The target is a mean nearest-neighbour distance of 1.9096 Å for AlGa5N6 (R3), with a tolerance of 0.0020 Å. The setting varied is the biaxial strain in the (0001) plane. Each run uses r2SCAN in VASP. The set of possible settings was limited to -2.4, -1.6, -0.8 and 0 %.

We begin at 0 %. The result is 1.9227 Å. The value obtained so far is too high. Since stretching a crystal usually moves its atoms apart, the search moves to -1.6 %. This run gives 1.9059 Å. The runs at -1.6 % and 0 % lie on opposite sides of the target. The next setting, -0.8 %, lies between them. It yields 1.9145 Å. The search ends without a match. The target of 1.9096 Å lies between the results for -1.6 % and -0.8 %. Neither result is within the tolerance. The best available setting is -1.6 %, which gives 1.9059 Å. Linear interpolation places the target near -1.26 %.